For B2SbAs (R3m), the share of B replaced by Al is sought at which a volume per atom of 20.6 Å³ is obtained, with a tolerance of 0.5 Å³. All runs were carried out with r2SCAN in VASP 6.6.1. The set of settings for which runs are possible is limited to 0, 25, 50, 87.5 and 100 %.

The search is started at 87.5 %, which yields 25.0 Å³. A second run is required because the first value lies above the target and a single point does not indicate the direction. At 100 %, 26.1 Å³ is obtained. As the previous change increased the deviation from the target, the next run is carried out at 50 % on the opposite side and gives 20.9 Å³. The result therefore agrees with the target of 20.6 Å³ within the tolerance, so no further runs were made. In total, three runs were required.